The question here is at which biaxial strain in the (001) plane the strain normal to the plane of YSc4InN6 (Amm2) reaches -1.55 %, within 0.30 %. We answer it with r2SCAN calculations in VASP 6.6.1. Runs can be done at -2.4, -1.2, +1.2 and +2.4 %, but not at any setting in between or beyond.

We start at -2.4 % and get 2.79 %.

So far the value is too high. Since a crystal that is stretched in a plane usually gets thinner across it, the next setting to try is +1.2 %, which gives -1.42 %. That meets the target of -1.55 %. The search is complete after two runs.